**Among crystals of space group P6_3/mmc that contain oxygen, a crystal with the wanted effective electron mass**

Among 12 crystals of space group P6_3/mmc that contain oxygen, the aim is to find a crystal with an effective electron mass of 1.021 mₑ, within 0.030 mₑ. The calculations use PBE in Quantum ESPRESSO and treat one candidate at a time.

Earlier calculations provide the band gap for every candidate, as listed in the table.

| candidate | band gap (eV) |
|---|---|
| Zn2Ga2O5 | 1.0 |
| SiO2 | 5.4 |
| LaScO3 | 3.3 |
| LiO | 2.1 |
| Zn2Al2O5 | 2.0 |
| Zn2GaInO5 | 1.2 |
| YScO3 | 3.3 |
| Cs3IO | 1.6 |
| Zn2In2O5 | 0.7 |
| Sc2Zn2O5 | 2.5 |
| Cs3ClO | 1.8 |
| Zn4GaInO7 | 1.0 |

Since earlier results for crystals of space group P6_3/mmc that contain oxygen show a larger band gap mostly going with a larger effective electron mass, the band gap is used to guide the choice. Starting with Zn2In2O5, the calculation gives 0.137 mₑ. This is too low, so a crystal with a larger band gap is next: LaScO3, whose band gap is 3.3 eV. It gives 1.031 mₑ. This is the crystal sought, since its result meets the target of 1.021 mₑ.